Worked exercise: using MACE-MPA-0 in MACE 0.3.16, determine the pressure for which the mean nearest-neighbour distance of Ta3Al3C5 (P6_3/mmc) equals 2.063 Å to within 0.002 Å. The settings at which a run can be made are 0, 5, 10, 15 and 20 GPa, and none besides.

We begin at 20 GPa and obtain 2.034 Å. It is known that pressure usually brings the atoms closer together. With the present result too low, that points us towards 10 GPa, and the calculation there gives 2.050 Å. A straight line through the last two runs reaches the target at about 1.9 GPa. The nearest available setting is 0 GPa, which gives 2.069 Å. Drawing a straight line through the two most recent results, we expect the target near 3.2 GPa. We therefore run at 5 GPa, the closest setting to hand, and obtain 2.059 Å. The target of 2.063 Å lies between the results for 0 GPa and 5 GPa, which are neighbouring settings, but neither result is within the tolerance. The closer of the two is 5 GPa, with 2.059 Å. A straight line between the two results reaches the target at about 3.0 GPa.